The search covers 13 crystals that contain indium. Target: a band gap of 0.9 eV, tolerance 0.1 eV. Each candidate is calculated separately with LDA in SIESTA. The geometries used here come from an earlier relaxation with PBEsol. For guidance, the already known mean atomic mass of the candidates is tabulated below.

```
candidate,structure,mean atomic mass (u)
InCu3O2,R-3m,56.24
AlGaIn2Se6,P-6m2,80.02
Li2GaInO4,C2/m,32.80
In2Ag9Au,P4/mmm,116.45
In2BN3,P6_3mc,47.08
In3Co4Au,P-6m2,97.15
Al2InAs3,I-4m2,65.59
Al5InN6,P3m1,27.81
Ga2InP3,P3m1,57.86
NaInB2C2,P-3m1,30.58
GaInO3,C2/m,46.51
Ga2InN3,P-3m1,49.38
In2Ni3Se2,R-3m,80.52
```

Earlier results for crystals that contain indium show that a higher mean atomic mass mostly goes with a smaller band gap. This guides the choice among crystals that contain indium. Candidate 1: GaInO3. Result: 1.5 eV. To bring the value down, a crystal with a higher mean atomic mass is taken: Al2InAs3, at 65.59 u. Its result is 1.0 eV. This crystal is the one sought. The search is complete.